Target: an effective hole mass of 2.41 mₑ, within 0.06 mₑ, from a pool of 15 crystals of three elements. Each run covers one candidate, using PBEsol in Quantum ESPRESSO 7.5.

From earlier calculations, the band gap of every candidate is already known:

```
candidate  structure  band gap (eV)
YGaN2           R-3m            1.4
Cs3RbO4           C2            1.7
ZrSn3C4        P-43m            1.7
RbNaS         P4/nmm            2.3
CaP2C           R-3m            0.7
LaScO3           R3c            4.2
ScAl2N3         P3m1            2.9
B2CS           I-42d            1.2
TiSi3O8         P2/m            1.2
Sr3PCl3        Pm-3m            1.5
ZrSiO4      I4_1/amd            4.7
Mg5TeS4          R3m            1.1
Ag3AsO3          R3c            1.9
Ca3NF3         Pm-3m            2.2
Mg2PCl         P-6m2            1.2
```

For crystals of three elements, earlier results mostly pair a larger band gap with a larger effective hole mass. Candidates are picked with this in mind.

Starting from LaScO3, the calculated effective hole mass is 1.02 mₑ. The value lies below the target. Next is ZrSiO4, whose band gap of 4.7 eV is larger, and it gives 2.37 mₑ. The search is therefore over: this crystal meets 2.41 mₑ.